## Picking a crystal with a given refractive index from crystals with the cubic perovskite structure

This search goes through 8 crystals with the cubic perovskite structure to find one with a refractive index of 2.215, within 0.020. The refractive index is calculated for one candidate at a time, using LDA in Quantum ESPRESSO. Here is the band gap of each candidate, taken from earlier calculations.

```
candidate  band gap (eV)
BaTiO3             1.815
SrTiO3             1.880
SrHfO3             3.762
SrZrO3             3.322
BaSnO3             1.046
CsTaO3             1.765
CsSrH3             2.303
BaZrO3             3.178
```

For crystals with the cubic perovskite structure, earlier results suggest that the band gap and the refractive index tend to move in opposite directions: a larger band gap mostly means a lower refractive index. That guides which candidate to try.

1. We start with CsTaO3, which gives 2.524.
2. The result is above the target, so we move to a larger band gap and try BaZrO3, at 3.178 eV. It gives 2.219.

The result falls inside the tolerance, so this crystal is the one we were after.